Among 13 crystals of three elements, we search for one with a longitudinal speed of sound of 4.2 km/s, within 0.1 km/s. Candidates are calculated one at a time with PET-OMAD-S in UPET.

The mean atomic mass of each candidate is already known:

```
candidate           mean atomic mass (u)
YRu3B2 (P6/mmm)                       69
ZrTaCu2 (P-6m2)                      100
HfSiC2 (Cm)                           58
MgCdTe2 (P3m1)                        98
Na3BiSe4 (Cmmm)                       74
LiBeP (P4/nmm)                        16
AlInSe3 (P6_3/mmc)                    76
SiGe2Sn (P-4m2)                       73
YHO2 (Pmn2_1)                         30
GePb5C4 (R3m)                        116
ZrTiCu2 (Amm2)                        67
Hg5Se4S (I-4m2)                      135
GePb4C3 (Amm2)                       117
```

Earlier results for crystals of three elements show that those with a higher mean atomic mass mostly have a lower longitudinal speed of sound, which guides the choice.

1. ZrTiCu2 comes first and gives 4.7 km/s.
2. Too high, so we move to a higher mean atomic mass: AlInSe3, with 76 u, gives 4.2 km/s.

The result is within tolerance, and the search ends with this crystal after two runs.